**Which biaxial strain in the (001) plane gives Au2BrCl (I4_1md) the minimum direct gap we want**

What biaxial strain in the (001) plane puts the minimum direct gap of Au2BrCl (I4_1md) at 2.109 eV? Within 0.009 eV is good enough. We try settings one by one with PBE+D3(BJ) in GPAW 26.7.0. One thing to know: the crystal structures came from an earlier relaxation with PBE. We can't pick any setting we like. We can run at -3.6, -2.4, -1.2 and 0 %, and only there.

Let's begin at 0 %. We get 2.009 eV.

Too low at the extreme setting. So we can drop that end and look only the other way. −1.2 % is next. The result is 2.040 eV.

A linear estimate from the last two runs says about −3.9 %. Closest available is −3.6 %. It gives 2.126 eV.

The target is caught between −3.6 % and −1.2 %. We go to −2.4 %, between the two, and get 2.079 eV.

−3.6 % and −2.4 % are neighbours. The target of 2.109 eV lies between their results. Neither result is within the tolerance, though. The closest is −3.6 %, with 2.126 eV. A straight line between the two reaches 2.109 eV at about −3.2 %.